Matching a target density in PtSnSe2S2 (Pm) by varying the pressure

Which pressure gives PtSnSe2S2 (Pm) a density of 7.5 g/cm³, within 0.1 g/cm³? To find out, we ran LDA calculations in VASP 6.6.1 at several settings. We were able to run the calculations at 0, 2, 4 and 8 GPa, and at no other settings.

The initial setting is 0 GPa, and it gives 7.2 g/cm³. With the value too low, the choice of the next setting follows from the fact that pressure raises the density. Accordingly, 2 GPa is tried next, and it yields 7.5 g/cm³. This is within the tolerance of the target, so the search ends here.